At which pressure does AlGaSbAs (P3m1) have a volume per atom of 26.6 Å³? A deviation of up to 0.1 Å³ is accepted. The search uses PBE calculations run in CP2K. Calculations can be performed at 0, 0.5, 1 and 1.5 GPa and at no other setting.

The search starts at 1 GPa. The result is 26.4 Å³.

The last result was too low. It follows from physics that pressure lowers the volume per atom. The search accordingly proceeds to 0.5 GPa. The run gives 26.6 Å³.

The target of 26.6 Å³ is met within the tolerance. The search stops here.